Search over strain along [001] under uniaxial stress for a target band gap in CsRbTeI6 (F-43m)

For CsRbTeI6 (F-43m) we set out to find the strain along [001] under uniaxial stress at which its band gap reaches 1.01 eV, within 0.01 eV, by calculation with PBEsol in GPAW. The calculations could only be carried out at 0, +1.5, +3 and +4.5 %, so the answer has to be read from these settings.

We began at 0 % and obtained 1.10 eV. After the first run, made at an extreme of the range, came out too high, the direction of the search was fixed, and the following run at +3 % produced 1.01 eV. The run at +3 % gave 1.01 eV, which satisfies the target of 1.01 eV. In total the search took two runs.